Adjustment of the band gap of WMoS4 (single layer) by biaxial strain in its plane

At which biaxial strain in its plane does the band gap of WMoS4 (single layer) come to 1.260 eV, to within 0.040 eV? Calculations with PBE in Quantum ESPRESSO are used to answer this. Calculations are available only at the following settings: 0, +1, +2 and +4 %.

At 0 %, the initial calculation yields 1.711 eV.

At the extreme setting used first, the value was too high. This leaves only the settings on one side to be tried. The run at +2 % gives 1.270 eV. This value meets the target of 1.260 eV within the tolerance, which concludes the search.